Band gap of Pb2TeS (P4/mmm) as a function of shear strain between [110] and [001]: locating a target value

The aim is to find the shear strain between [110] and [001] at which the band gap of Pb2TeS (P4/mmm) reaches 0.603 eV, to within 0.004 eV. This is answered with mBJ calculations in VASP. The crystal structures were relaxed beforehand with PBE, a different method from the one used for the values here. The set of permitted settings is limited to 0, +1.8, +3.6 and +5.4 %, and any run must use one of these.

At 0 %, the starting point, the result is 0.684 eV. Next is +3.6 %, which gives 0.645 eV. It was chosen because the first run, at an extreme of the range, gave a value above the target, so only one side of the range was left to search. The step helped but fell short, and so +5.4 %, beyond it, is tried next. It gives 0.601 eV. The target is reached to within tolerance, and the search ends. Interpolation between the results puts the setting for exactly 0.603 eV at approximately +5.32 %.